### The formation energy of crystals of space group R-3c and how to select by it

In this exercise we search among 15 crystals of space group R-3c for one whose formation energy is −1.950 eV/atom within 0.100 eV/atom. Each candidate is calculated in turn with r2SCAN in VASP 6.6.1.

Before any calculation, the mean atomic mass of all candidates is known. It is listed below.

```json
[
  {"candidate": "Mg4PdO6", "mean atomic mass (u)": 27.2},
  {"candidate": "LaAuO3", "mean atomic mass (u)": 76.8},
  {"candidate": "ScAlO3", "mean atomic mass (u)": 24.0},
  {"candidate": "Ag2I3", "mean atomic mass (u)": 119.3},
  {"candidate": "Lu2S3", "mean atomic mass (u)": 89.2},
  {"candidate": "Mo2O3", "mean atomic mass (u)": 48.0},
  {"candidate": "LiBiO3", "mean atomic mass (u)": 52.8},
  {"candidate": "AlBO3", "mean atomic mass (u)": 17.2},
  {"candidate": "YGaO3", "mean atomic mass (u)": 41.3},
  {"candidate": "NbCu5", "mean atomic mass (u)": 68.4},
  {"candidate": "Fe2S3", "mean atomic mass (u)": 41.6},
  {"candidate": "Al2O3", "mean atomic mass (u)": 20.4},
  {"candidate": "ZnSe3C", "mean atomic mass (u)": 62.9},
  {"candidate": "CaNbO3", "mean atomic mass (u)": 36.2},
  {"candidate": "SrTiO3", "mean atomic mass (u)": 36.7}
]
```

To guide the choice, we use what earlier results for crystals of space group R-3c show, namely that a higher mean atomic mass usually comes with a higher formation energy.

1. Beginning with YGaO3, we find −2.984 eV/atom.
2. The value lies below the target, so the next candidate should have a higher mean atomic mass. We take ZnSe3C, with 62.9 u, and obtain 0.186 eV/atom.
3. If the last two results are joined by a straight line, the target falls at a mean atomic mass of about 48.3 u. The remaining candidate closest to this is Mo2O3, with 48.0 u, and we find −1.909 eV/atom.

We have therefore found the crystal we were looking for, after three runs in total.